Matching a wanted lattice parameter c within crystals of space group P4_2/nmc that contain oxygen

I searched 9 crystals of space group P4_2/nmc that contain oxygen for a lattice parameter c of 4.69 Å, allowing 0.03 Å either way, calculating one candidate at a time with MACE-MPA-0 in MACE.

The mean atomic mass of each candidate was already known. I list it below.

| candidate | mean atomic mass (u) |
|---|---|
| Li6ZnO4 | 15.55 |
| HfO2 | 70.16 |
| TiO2 | 26.62 |
| Li6HgO4 | 27.84 |
| Li6CdO4 | 19.82 |
| Li6CoO4 | 14.96 |
| SnO2 | 50.24 |
| ZrO2 | 41.07 |
| NaClO4 | 20.41 |

In my earlier results for crystals of space group P4_2/nmc that contain oxygen, those with a higher mean atomic mass mostly also have a larger lattice parameter c. I used this to guide the choice, but only within crystals of space group P4_2/nmc that contain oxygen.

1. First I calculated HfO2 and got 5.24 Å.
2. To bring the value down, I turned to a crystal with a lower mean atomic mass. That was SnO2, at 50.24 u, which gave 5.47 Å.
3. SnO2 did not follow the rule of thumb: its result moved away from the target. So the mean atomic mass is only part of the picture, and the search continued. To bring the value down, I turned to a crystal with a lower mean atomic mass. That was NaClO4, at 20.41 u, which gave 6.27 Å.
4. With NaClO4 the value moved away from the target, which the rule of thumb did not predict. The mean atomic mass is not the whole story, and I continued. Since the result was too high, the next candidate needed a lower mean atomic mass. I chose Li6ZnO4, with 15.55 u, and got 4.70 Å.

The value is close enough to 4.69 Å, so this crystal is the one I wanted, found after four runs.